The goal is a strain normal to the plane of -0.476 %, within 0.200 %, for Ge2Sb2S5 (Cm), and the setting we vary is the biaxial strain in the (001) plane. All runs use MACE-MPA-0 in MACE 0.3.16. Only the settings -2, -1, +1 and +2 % are available for runs, so the search is limited to these.

The first run, at +2 %, gives -2.227 %.

Our current value is too low. Physics points the way here: a crystal that is stretched in a plane usually gets thinner across it. Following that, we moved to +1 % and obtained -0.491 %.

With that, the result sits within the tolerance of the target, and the search closes after two runs.